For YAl2Si2 (P-3m1), the pressure is varied until the change in volume per atom reaches -5.624 %, within 0.400 %. Each value comes from PBE in Quantum ESPRESSO 7.5. Runs are restricted to 2, 4, 6 and 8 GPa, and no other settings can be requested.

At 2 GPa, the calculation gives -2.398 %. 6 GPa is tried next and gives -6.436 %. It was the only direction left, because the first run used an extreme setting and its value was too high.

The target lies between the results at 2 GPa and 6 GPa, so the next run is at 4 GPa. It gives -4.515 %. The closest result is -6.436 % for 6 GPa, which is still outside the tolerance. Its neighbour setting gives a result on the other side of -5.624 %, so the target lies between 4 GPa and 6 GPa. A straight line through both results crosses the target at about 5.2 GPa.